The aim is to find the thickness of a film with (001) faces at which the density of states near the Fermi level of BeAu (P2_13) equals 0.26 states/eV per atom to within 0.01 states/eV per atom. Calculations were performed with PBEsol in VASP 6.6.1. Calculations are available only at 4.7, 7, 9.3 and 11.6 Å.

The first run, at 11.6 Å, gives 0.21 states/eV per atom. An end setting was used first and its value is too low. Only one side is left to search, and 9.3 Å comes next, with 0.26 states/eV per atom. With this result inside the tolerance, the search is complete. It required two runs.